At which biaxial strain in the (001) plane does the density of Ga4Sb3As (Cm) reach 5.34 g/cm³, within 0.01 g/cm³? We answer this with MACE-MPA-0 calculations in MACE 0.3.16. Only the settings -1, 0, +1 and +2 % are available, so the search is limited to these values.

At 0 %, the first result is 5.28 g/cm³. So far the result is too low. We know that stretching a crystal usually lowers its density, so the next run uses -1 %. It gives 5.34 g/cm³. The value lies within the tolerance of the target, so no further runs are needed.